# Finding the biaxial strain in the (001) plane that gives Ga3AlAs4 (Pm) a set density

GFN1-xTB calculations in tblite are used to find the biaxial strain in the (001) plane at which Ga3AlAs4 (Pm) has a density of 4.652 g/cm³, to within 0.010 g/cm³. The available settings are -1, 0, +1 and +2 %, and no runs can be made at other values.

First run at 0 %: 4.752 g/cm³. The value so far is too high. Since stretching a crystal usually lowers its density, the next setting is +1 %, which gives 4.676 g/cm³. Still short of the target. Going further, to +2 %, gives 4.607 g/cm³. No setting meets the tolerance. The target of 4.652 g/cm³ lies between the results for +1 % and +2 %, two neighbouring settings, but neither is close enough. The closer one is +1 %, at 4.676 g/cm³. A straight line between the two results reaches 4.652 g/cm³ at about +1.3 %.